## A target band gap among crystals that contain sulfur

The task: find one of 12 crystals that contain sulfur whose band gap is 2.7 eV, within 0.1 eV. We calculate candidates one by one with HSE06@PBE in GPAW. All structures are first relaxed with r2SCAN. Only then do we compute the values. The mean atomic mass needs no new calculation. The table shows it for each candidate.

```
candidate         structure  mean atomic mass (u)
AlInCdTe2S2              C2                 81.93
Li3AlGa2Se3S3            Cm                 43.36
Ba2SO                P4/mmm                 80.68
InPS4                   I-4                 45.67
Mg2SeS                 Fmmm                 39.91
Mg2TeS                 P3m1                 52.07
Zn5PbS6                P3m1                 60.54
ZrSO           half-Heusler                 46.43
ZnCdSeS              Pmc2_1                 72.21
InTlS2                 I222                 95.83
Sr2SeS               P4/mmm                 71.57
MgCd2Hg3S6               Cm                 86.94
```

Earlier data on crystals that contain sulfur show a trend. Those with a higher mean atomic mass mostly have a smaller band gap. We let this trend guide the search.

Candidate one is Mg2SeS. The calculation gives 3.0 eV. Too high. ZrSO has a higher mean atomic mass, 46.43 u. Its result is 2.7 eV. So this crystal is the one we want. The search ends.